This entry records a search among 9 crystals that contain strontium for a formation energy of −2.198 eV/atom, within 0.060 eV/atom. I run rVV10 in VASP for one candidate at a time.

For each candidate the table gives the known mean atomic mass.

```
candidate  structure  mean atomic mass (u)
SrPbPBr         Pmm2                   101
Sr2Bi2Te5      P-3m1                   137
SrPbPI          Pmm2                   113
SrSnTeSe2        R3m                    98
Sr2TaBiO6       Pmm2                    66
SrPbPCl         Pmm2                    90
SrCaTeS          R3m                    72
SrSnO2        Cmc2_1                    60
SrMoGeO6        P312                    39
```

The choice is guided by earlier results for crystals that contain strontium, where a higher mean atomic mass has mostly come with a higher formation energy.

1. For SrPbPCl, the first candidate, I get −0.952 eV/atom.
2. Too high, so I move to a lower mean atomic mass and pick SrSnO2 (60 u). The result is −2.170 eV/atom.

I stopped here, since this crystal fits the target of −2.198 eV/atom.